## Setting the pressure to reach a target minimum direct gap in MgSnBi2O6 (Cm)

Using optB86b-vdW in VASP 6.6.1, we searched for the pressure at which MgSnBi2O6 (Cm) has a minimum direct gap of 3.060 eV, within 0.010 eV. Before these calculations, the structures were relaxed with PBE. Only 0, 2.5, 5 and 7.5 GPa are available as settings for the runs.

We started at 0 GPa. This gives 3.090 eV. An extreme setting was tried first. It gave a value that was too high, which left settings on one side only. The second run, with 2.5 GPa, gave 3.036 eV. No available setting reaches 3.060 eV within the tolerance. The two neighbouring settings 0 GPa and 2.5 GPa give results on either side of it. Of these, 2.5 GPa is closer, with 3.036 eV. Linear interpolation places the target at about 1.4 GPa.